This entry records the search for the biaxial strain in the (111) plane at which the band gap of ZnSe (zinc blende) reaches 0.99 eV, within 0.01 eV. Each run is a PW91 calculation performed in Elk 10.4.9. The calculations start from structures that had already been relaxed at the PBE level. Calculations are available only at the following settings: 0, +1, +2 and +3 %.

The first run, at +2 %, gives 0.90 eV.

Being too low, this value calls for a second run, since the direction cannot be inferred from one point. At +1 % the result is 0.99 eV.

With this result inside the tolerance, the search is complete after two runs.